We want to find the biaxial strain in the (0001) plane at which HfCd2 (P6_3/mmc) has a volume per atom of 20.910 Å³, give or take 0.050 Å³. To get there we run PBE calculations in CP2K. The settings we can run are -2, -1, 0, +1 and +2 %, and those are the only ones available to us.

The first run is at 0 %, and it gives 21.157 Å³. The result is too high. It helps to recall that stretching a crystal usually gives it more volume. Following that, we try −1 %, which gives 20.888 Å³. That falls within the tolerance, so we are done. For the record, an interpolation between runs puts exactly 20.910 Å³ at roughly −0.92 %.